Calculations with PBEsol in VASP are used to find out at which pressure the linear thermal expansion coefficient at 300 K of LaS (rock salt) equals 8.30 ×10⁻⁶/K, to within 0.10 ×10⁻⁶/K. Runs are available only at the following settings: 0, 2, 4 and 6 GPa.

At 0 GPa, the first calculation gives 9.31 ×10⁻⁶/K. With the first run at the edge of the available settings already too high, the search can only continue in one direction. It proceeds to 4 GPa, where the result is 7.45 ×10⁻⁶/K.

A straight line through the last two runs reaches the target at about 2.2 GPa. The nearest available setting is 2 GPa, which gives 8.28 ×10⁻⁶/K. The run at 2 GPa gives 8.28 ×10⁻⁶/K, which meets the target of 8.30 ×10⁻⁶/K. The search took three runs.